Wanted is the biaxial strain in the (001) plane at which the strain normal to the plane of GaIn3N4 (Pm) comes to −1.3 %, give or take 0.2 %. The answer comes from calculations with PBEsol in VASP. The available settings are limited to -2, -1, +1 and +2 %.

A first calculation at +1 % yields −0.8 %. So far the value is too high. It is known that a crystal that is stretched in a plane usually gets thinner across it. This points to +2 % as the next setting. The result is −1.6 %. The target −1.3 % is bracketed by two neighbouring settings, +1 % and +2 %. Both results lie outside the tolerance. So no setting is found. The closest is +2 %, which gives −1.6 %. Linear interpolation suggests about +1.6 %.